Sought is the strain along a shortest lattice vector under uniaxial stress at which Sb4Te3Se3 (single layer) has an ionisation energy of 5.40 eV (within 0.01 eV). Calculations with HSE06@PBE in GPAW are used for this. Prior to these calculations, the structures were relaxed with PBE. Runs can be performed at the following settings only: 0, +0.75, +1.5 and +2.25 %.

At +2.25 %, a value of 5.49 eV is found in the first run.

Too high a value was returned by the first run, made at an extreme setting. This left settings on a single side, of which +0.75 % was taken next. It gave 5.43 eV.

A straight line through the last two runs reaches the target at about 0.00 %. The nearest available setting, 0 %, gives 5.40 eV.

The result lies close enough to the target, and no further runs are needed. In total, three runs were made.